**Uniaxial stress of La2WMoN6 (Pmm2) as a function of strain along [010] under uniaxial stress**

Target for La2WMoN6 (Pmm2): uniaxial stress of -1.633 GPa, tolerance 0.400 GPa. The setting varied is strain along [010] under uniaxial stress. Calculations use PBE in VASP. Only -2.4, -1.2, +1.2 and +2.4 % are open for calculation.

At -2.4 % the result is -3.457 GPa.

As more stretching needs more tensile stress, a value that is too low calls for a step toward +1.2 %. That run gives 1.867 GPa.

Drawing a line through the last two results gives about -1.2 %. At -1.2 % the result is -1.768 GPa.

This is within tolerance of the target, so the search ends.